The biaxial strain in its plane is to be found at which AlPN2 (single layer) has a band gap of 1.469 eV, within 0.020 eV. Calculations are done with PBE in GPAW. Only the settings -0.8, 0, +0.8 and +1.6 % can be used for runs.

At 0 %, the first result is 1.595 eV.

Too high. Since one run does not show which way to go, +0.8 % is tried next and gives 1.459 eV.

The target is reached within the tolerance, and the search is stopped.

For exactly 1.469 eV, interpolation gives about +0.741 %.